The search described below seeks the strain along [110] under uniaxial stress at which BaSrO20 (P422) has a transverse strain of -0.644 %, within 0.070 %, with every run done with PBE+D3(BJ) in VASP 6.6.1. Runs are available at -2, -1, +1 and +2 % and at no other settings, which means the setting in question can only be one of these.

At +1 %, the first value obtained is -0.348 %. It is known that a crystal that is stretched in one direction usually shrinks across it. With the current value too high, this pointed the search toward +2 %, and the run there gave -0.666 %. This lies within the tolerance, so the search ends here after two runs.